# Adjustment of pressure to meet a volume per atom specification for Ag3Au3Sn2 (Pmm2)

The task is to locate the pressure at which Ag3Au3Sn2 (Pmm2) reaches a volume per atom of 18.06 Å³, with a tolerance of 0.07 Å³. Calculations were done with PBEsol in VASP. Only the following settings can be checked: 0, 2.5, 5 and 10 GPa.

Run 1 was made at 0 GPa and gave 18.82 Å³. At this stage the value is too high. Given that pressure lowers the volume per atom, 2.5 GPa is the setting to try. It returns 18.39 Å³. Drawing a straight line through the last two results puts the target near 4.4 GPa. At 5 GPa, the nearest setting available, the result is 18.03 Å³. This lies within tolerance of the target of 18.06 Å³, and the search ends after three runs.